The aim is to identify, among 8 crystals of space group Cmmm, a crystal with a Fermi velocity within 0.100 ×10⁵ m/s of 4.384 ×10⁵ m/s. The Fermi velocity is obtained with LDA in Quantum ESPRESSO 7.5 for a single candidate at a time. All structures used here were first relaxed with PBE.

The mean atomic mass is already known for each candidate and is listed below:

```
candidate  mean atomic mass (u)
VSi                       39.51
TaMo                     138.45
TaSi                     104.52
HfSi                     103.29
BaSb2                    126.95
TiSi                      37.98
NbW                      138.37
ZrSi                      59.65
```

Among crystals of space group Cmmm, a higher mean atomic mass has generally gone together with a higher Fermi velocity in earlier results, and the search makes use of this.

1. Starting with BaSb2, one obtains a Fermi velocity of 4.576 ×10⁵ m/s.
2. The value lies above the target. The search therefore turns to TaSi, whose mean atomic mass of 104.52 u is lower, and obtains 8.110 ×10⁵ m/s.
3. The calculation for TaSi does not follow the rule of thumb, as the result moves away from the target. Other factors besides the mean atomic mass are evidently involved, and further candidates are considered. Since the value is too high, TiSi is calculated next, its mean atomic mass (37.98 u) being lower. The result is 4.254 ×10⁵ m/s.
4. A straight line through the last two results places the target at a mean atomic mass of about 40.22 u. Of the remaining candidates, VSi comes nearest (39.51 u), and it gives 4.431 ×10⁵ m/s.

This crystal therefore meets the requirement, and the search ends.